## Search over share of Ga replaced by Al for a target lattice parameter c in Ga5P4N (Imm2)

Task for Ga5P4N (Imm2): tune the share of Ga replaced by Al until the lattice parameter c hits 5.1949 Å, within 0.0020 Å. All runs use PBEsol in Quantum ESPRESSO 7.5. The only settings we can calculate are 0, 20, 60, 80 and 100 %.

The run at 80 % gives 5.1833 Å. Too low so far, and the direction is unclear from a single run. We add a run at 60 %: 5.1944 Å. This meets the target of 5.1949 Å, so no further runs are needed.